The question is at which biaxial strain in the (100) plane the strain normal to the plane of BaTiO3 (Amm2) reaches −1.6 %, within 0.2 %. We answer it with r2SCAN calculations in VASP 6.6.1. The set of possible runs is limited to -2.4, -1.2, +1.2 and +2.4 %.

The first run, at +1.2 %, gives −0.8 %. The current value is too high. It is known that a crystal that is stretched in a plane usually gets thinner across it. Following that, the next setting is +2.4 %, with a result of −1.6 %. This result is within the tolerance, which ends the search.